Search among films with (010) faces for a target minimum direct gap

The aim is to identify which of 11 films with (010) faces has a minimum direct gap of 1.64 eV within 0.10 eV. Candidates are calculated one after another with r2SCAN in GPAW. For each candidate, the mean nearest-neighbour distance obtained in earlier calculations is shown below.

```
candidate       crystal structure    film  mean nearest-neighbour distance (Å)
Sr3P4(010)                   Fdd2  12.9 Å                                2.589
GeSnTe2(010)                   Cm  12.9 Å                                2.821
AlAgO2(010)                Pna2_1   6.9 Å                                1.860
AlGa2As3(010)                Imm2  18.1 Å                                2.446
ZnCdSeS(010)               Pmc2_1   7.0 Å                                2.396
AlIn2As2P(010)               Imm2  12.5 Å                                2.492
CaF2(010)                  Pmc2_1  16.7 Å                                2.248
TlBS3(010)                 P2_1/c  17.6 Å                                2.162
GeSe2O6(010)               P2_1/c   7.0 Å                                1.734
MgCdHgTe3(010)               Imm2   6.9 Å                                2.777
AlGaS3(010)                    Cc  12.8 Å                                2.233
```

Earlier results for films with (010) faces show that those with a larger mean nearest-neighbour distance mostly have a smaller minimum direct gap. This is used to guide the choice of candidates. The first candidate is AlIn2As2P(010), for which a minimum direct gap of 1.46 eV is obtained. The last result falls short of the target. A candidate with a smaller mean nearest-neighbour distance is therefore calculated: AlGa2As3(010) (2.446 Å), which yields 1.67 eV. The search ends here, since this crystal reaches the target of 1.64 eV within the tolerance after two runs.